Searching crystals that contain magnesium for a given volume per atom

Goal: find, among 11 crystals that contain magnesium, a crystal with a volume per atom of 26.1 Å³, within 0.6 Å³. We run PET-OMAD-S in UPET on one candidate at a time. For guidance, this is the known mean atomic mass of each candidate:

| candidate | structure | mean atomic mass (u) |
|---|---|---|
| MgZnS2 | P-4m2 | 38.45 |
| MgVSbO6 | Cm | 32.56 |
| Mg2SeS | R3m | 39.91 |
| Y3Mg3Ag2Au | Amm2 | 83.59 |
| MgNi3B | Pm-3m | 42.24 |
| Ca2MgS3 | P-3m1 | 33.44 |
| Mg3TeC | Pm-3m | 42.51 |
| BaMg3S4 | Pm-3m | 42.31 |
| Mg2Zn2Te3Se | Pm | 80.14 |
| MgZnAgSn | F-43m | 79.07 |
| Mg2Pb | antifluorite | 85.27 |

Earlier results for crystals that contain magnesium show that those with a higher mean atomic mass mostly have a larger volume per atom. We can use that to guide the choice. Our first calculation is for MgVSbO6, and it gives 11.7 Å³. Since the result is below the target, we pick Mg2Pb with its higher mean atomic mass of 85.27 u. That gives 26.5 Å³. This one meets the target of 26.1 Å³ within the tolerance, which makes it the crystal we were after.